This search targets a minimum direct gap of 1.84 eV, within 0.03 eV, for KLaSn2O6 (P4/mmm), varying the biaxial strain in the (110) plane. All runs use PBEsol+SOC in the unnamed plane-wave code. Runs can be performed at -1, 0, +1 and +2 %, and at no other setting.

The first run, at 0 %, gives 2.01 eV.

Being too high, and with the direction not yet known from one run, the result calls for a second run at +1 %. This gives 1.84 eV. The result agrees with the target of 1.84 eV within the tolerance, so no further runs were made.